Our target is a Young's modulus of 343.87 GPa, with a tolerance of 10.00 GPa. The candidates are 9 crystals of three elements. We compute their Young's moduli one by one with PET-OMAD-S in UPET. Before starting, we collect the volume per atom of each candidate. These results come from earlier calculations and appear in the table below.

| candidate | structure | volume per atom (Å³) |
|---|---|---|
| WSiC2 | P6_3mc | 11.505 |
| Ta4VC5 | I4/mmm | 10.596 |
| Ti3CN2 | C2/m | 9.460 |
| WMo2O9 | Cmmm | 14.965 |
| YSc2N3 | P2/m | 12.230 |
| GaAlSb2 | R-3m | 23.160 |
| HgSnSe2 | P4/mmm | 24.174 |
| Ga2BP3 | I-4m2 | 16.893 |
| TaNbTe5 | Pm | 34.509 |

For crystals of three elements, earlier results link the volume per atom to the Young's modulus. A larger volume per atom mostly comes with a lower Young's modulus. The search follows this trend. The search begins with Ti3CN2, which gives 449.56 GPa. The last result lies above the target. We pick WMo2O9, since its volume per atom of 14.965 Å³ is larger. Its result is 261.36 GPa. From the last two points, a straight line predicts a volume per atom of roughly 12.552 Å³. The nearest remaining crystal is YSc2N3, with 12.230 Å³. It yields 342.11 GPa. That is close enough to 343.87 GPa. This crystal is our answer.